### Searching crystals that contain oxygen for a chosen effective electron mass

We look for an effective electron mass of 0.200 mₑ, within 0.010 mₑ, among 11 crystals that contain oxygen. Each candidate is calculated separately. The method is RPBE+D3, the program GPAW. Before these calculations, all structures had been relaxed with PBEsol.

Earlier calculations give the band gap of each candidate. The table below lists them.

```
candidate           band gap (eV)
SiO2 (P3_221)                 6.1
Mg3CdO4 (Amm2)                1.9
Ca2MgP2H4O10 (P-1)            5.9
SnO2 (P3_221)                 1.9
Si2GeSnO8 (Cmm2)              2.5
MgO (rock salt)               4.8
IClO (R-3)                    1.1
Si3GeO8 (C2/m)                4.0
MgZn2CdO4 (Amm2)              0.9
Zn3CdO4 (Amm2)                0.5
Mg2SiGeO6 (Cc)                3.6
```

The band gap helps us here. In earlier results for crystals that contain oxygen, crystals with a larger band gap mostly also had a larger effective electron mass.

1. Our first choice is Zn3CdO4. The calculated effective electron mass is 0.126 mₑ.
2. The value is below the target. Next comes IClO, whose band gap is larger at 1.1 eV. The result is 0.683 mₑ.
3. A linear estimate through the two most recent results gives a band gap of about 0.6 eV. Of the candidates still available, MgZn2CdO4 lies nearest at 0.9 eV, and its result is 0.205 mₑ.

This crystal meets the target of 0.200 mₑ. The search ends after three runs.